Which biaxial strain in the (0001) plane gives GaAsO4 (P3_121) an in-plane stress of -1.23 GPa, within 0.10 GPa? We answer this with SevenNet-l3i5 calculations in SevenNet 0.13.0. We restrict the search to -2, -1, +1 and +2 %, since these are the only settings at which a run is possible.

We begin at +1 %, which gives 0.56 GPa. The last value is too high, and more stretching needs more tensile stress. So we step to -1 %, where the calculation returns -0.60 GPa. If we draw a straight line through the last two results, it hits the target near -2.1 %. At -2 %, the nearest setting, we obtain -1.23 GPa. This result meets the target within the tolerance, and the search ends.